### Finding the thickness of a film with (100) faces that gives HfMoO5 (Pmn2_1) the wanted band gap

For HfMoO5 (Pmn2_1), I look for the thickness of a film with (100) faces that brings the band gap to 2.09 eV, with a tolerance of 0.05 eV. Each run is a PBEsol calculation in Quantum ESPRESSO. For this question, I am limited to 3.8, 5.7, 7.7 and 9.6 Å.

My first run is at 3.8 Å. The result is 2.48 eV. Since I began at an extreme setting and the value was too high, every remaining candidate lies on one side of it. I therefore move to 7.7 Å and obtain 2.10 eV. That meets the tolerance, and the search is complete.